To see where the volume per atom of Sn (diamond) comes to 34.8 Å³ within 0.1 Å³, I varied the biaxial strain in the plane normal to [111] and calculated each case with r2SCAN in the unnamed code. I can't choose the setting freely. The runs can be done at -2.5, -2.08, -1.67, -1.25, -0.83, -0.42 and 0 % and at no other values.

The first calculation was at 0 %. It came out at 35.4 Å³.

The last result was too high, and since stretching a crystal usually gives it more volume, -0.83 % was the sensible next setting. That run gave 35.0 Å³.

A linear estimate from the two latest runs gives about -1.25 %. The nearest available setting is -1.25 %, and there the result was 34.7 Å³.

This meets the target of 34.8 Å³ within the tolerance, and I ended the search after three runs.